# Screening crystals that contain cadmium for a given minimum direct gap

This entry searches 9 crystals that contain cadmium for one with a minimum direct gap of 4.0 eV, within 0.1 eV. Candidates are calculated one by one with MS2 in VASP. Geometries were not relaxed here. They were taken from a relaxation with PBEsol. For every candidate, the mean atomic mass is already known. It is listed below.

| candidate | structure | mean atomic mass (u) |
|---|---|---|
| Zn4CdS5 | R3m | 53 |
| In2CdGeO6 | R3 | 51 |
| MgCd3Sn2O8 | Pm | 52 |
| Zn4CdS5 | P3m1 | 53 |
| CdSO4 | Pmn2_1 | 35 |
| CdSnO3 | R32 | 56 |
| BaCd2As2 | P-3m1 | 102 |
| LiCd5O3F5 | R3m | 51 |
| SrCd2Sb2 | P-3m1 | 111 |

For crystals that contain cadmium, earlier results indicate that the minimum direct gap is mostly smaller where the mean atomic mass is higher. The search uses this to decide which candidate to try.

Zn4CdS5 (P3m1) is calculated first. It gives 1.9 eV. Too low. Next is a crystal with a lower mean atomic mass, CdSO4 at 35 u. Result: 4.0 eV. This is the one that was looked for, with the target of 4.0 eV met.